### Which pressure gives Li2NbBiO6 (P4/m) the lattice parameter a we want

What pressure puts the lattice parameter a of Li2NbBiO6 (P4/m) at 5.362 Å? Within 0.010 Å is good enough. We try settings one by one with SevenNet-0 in SevenNet. Runs are possible at 0, 4, 8 and 16 GPa. That's the full list.

First run: 0 GPa. Result: 5.566 Å. Our value is too high. Because pressure usually shortens the lattice parameters, the next step is 4 GPa. It gives 5.500 Å. Draw a straight line through the last two runs. It hits the target at about 12.4 GPa. The nearest setting we can use is 16 GPa. There we get 5.362 Å. This one is within the tolerance. So we are finished. It took three runs.